Goal of this search: a density of 5.836 g/cm³ for Ga2O3 (C2/m), with a tolerance of 0.006 g/cm³. The setting varied is strain along [010] under uniaxial stress. Calculations use PBEsol in VASP. Each run must use one of the listed settings. These are 0, +1.2, +2.4 and +3.6 %.

The first run, at 0 %, gives 5.885 g/cm³.

Here the result is too high. It is known that stretching a crystal usually lowers its density. Following this, we try +2.4 %. It yields 5.825 g/cm³.

One side of the target is at 0 %, the other at +2.4 %. The run at +1.2 %, between them, gives 5.854 g/cm³.

Between +1.2 % and +2.4 % lies the target, 5.836 g/cm³. These two settings are neighbours. Yet neither result is within the tolerance. The nearer one is +2.4 %, giving 5.825 g/cm³. Drawing a straight line between them, the target is reached at about +1.9 %.

The next table collects the runs described above. Their order is the order in which they were made.

```
strain (%),density (g/cm³)
0,5.885
2.4,5.825
1.2,5.854
```